## CoHSe2 (Cmcm): reaching a target density by varying the pressure

For CoHSe2 (Cmcm), the task is to find the pressure at which the density comes to 6.003 g/cm³, give or take 0.030 g/cm³. The runs were done with PET-OMat-S in UPET 0.3.1. Keep in mind that we can only run the calculations at 0, 2.5, 5 and 10 GPa, so the answer has to be one of those settings.

The first run, at 0 GPa, gives 5.392 g/cm³. The current result is too low, and pressure raises the density. Putting those two together, the next setting to try was 2.5 GPa. It gave 5.556 g/cm³. Drawing a straight line through the last two results puts the target at roughly 9.3 GPa. The closest setting I could use is 10 GPa, and it gives 5.986 g/cm³. That is within the tolerance, so the search stops here.